We determine the biaxial strain in the (001) plane at which the phonon-limited electron mobility at 300 K in the strained plane of ZnS (zinc blende) reaches 456 cm²/(V s) within 1 cm²/(V s), using PBEsol calculations in Quantum ESPRESSO. Mobilities combine HSE06 bands (VASP) with GGA electron–phonon couplings (Quantum ESPRESSO). Calculations are available only at the following settings: -0.8, 0, +0.8 and +1.6 %.

Starting at 0 %, the calculation returns 460 cm²/(V s).

The result is above the target. A single run does not indicate the direction, so +0.8 % is tested next, giving 454 cm²/(V s).

The target of 456 cm²/(V s) falls between the results of the adjacent settings 0 % and +0.8 %, and neither result lies within the tolerance, so no setting qualifies. The best available is +0.8 %, giving 454 cm²/(V s). Interpolating linearly gives an estimate of about +0.53 %.